### Density of ZrHfN2 (P4/mmm) as a function of biaxial strain in the (001) plane

This section determines the biaxial strain in the (001) plane at which the density of ZrHfN2 (P4/mmm) reaches 10.416 g/cm³, within 0.020 g/cm³, using PBEsol calculations in VASP. Calculations are available only at the settings 0, +0.8, +1.6 and +2.4 %.

Starting at 0 %, the calculation returns 10.689 g/cm³. The value obtained so far is too high. Since stretching a crystal usually lowers its density, the next run uses +1.6 %, which gives 10.426 g/cm³. This value lies within the tolerance of the target, so the search stops here.